A screen of crystals of space group Immm by longitudinal speed of sound

Calculations with MACE-MPA-0, run in MACE 0.3.16, are made one candidate at a time to find which of 15 crystals of space group Immm reaches a longitudinal speed of sound of 2.485 km/s, within 0.300 km/s.

Earlier calculations give the mean nearest-neighbour distance for every candidate, as shown in the table.

```
candidate    mean nearest-neighbour distance (Å)
AgAuBi2                                   2.9416
In3Au                                     2.9741
MnCo5NiPt                                 2.5506
WB4                                       1.8999
Ti4VCN4                                   2.0926
VCrB4                                     1.8953
Co4NiSi10                                 2.3173
TaNb3Al4O16                               1.9575
Co2Ni3Si10                                2.3219
YSc2Sb3                                   2.9588
Co5NiPt2                                  2.5833
Ti2GeSnO8                                 1.9472
Si2GeSnO8                                 1.8427
La3Ge2N3O4                                2.1481
ZrIn2N3                                   2.3226
```

Among crystals of space group Immm, a larger mean nearest-neighbour distance mostly goes with a lower longitudinal speed of sound, according to earlier results. The search uses this to choose the next candidate.

First in line is Co4NiSi10, with a calculated value of 7.654 km/s. The result lies above the target. The next candidate therefore has a larger mean nearest-neighbour distance: In3Au, at 2.9741 Å, which gives 2.335 km/s. This crystal meets the target within the tolerance, which ends the search after two runs.